Searching films that contain lithium for a chosen ionisation energy

The goal is a crystal with an ionisation energy of 5.44 eV, within 0.20 eV, from a pool of 8 films that contain lithium. Calculations with PBE, run in CP2K, check the candidates one by one. Before these calculations, the crystal structures were relaxed with r2SCAN.

Earlier calculations supply one number per candidate, the band gap:

| candidate | crystal structure | film | band gap (eV) |
|---|---|---|---|
| Li2VO2F(110) | C2/m | 7.9 Å | 0.50 |
| LiF(110) | rock salt | 10.1 Å | 6.17 |
| Li2SiO3(110) | Cmc2_1 | 4.6 Å | 4.13 |
| LiNbO2(11-20) | P6_3/mmc | 7.2 Å | 0.41 |
| Li2TiF6(001) | P4_2/mnm | 9.1 Å | 4.62 |
| CsLiS(11-20) | P6_3/mmc | 8.5 Å | 2.07 |
| LiMgAs(110) | half-Heusler | 4.4 Å | 1.67 |
| Li3Al2GaO6(010) | C2/m | 4.3 Å | 2.43 |

Within films that contain lithium, earlier results link a larger band gap to a higher ionisation energy in most cases. That link steers the choice. The search starts with LiMgAs(110), whose ionisation energy turns out to be 4.67 eV. That is too low, so the next candidate should have a larger band gap: Li3Al2GaO6(010), at 2.43 eV. It gives 5.46 eV. The value lies within the tolerance, which makes this crystal the answer to the search.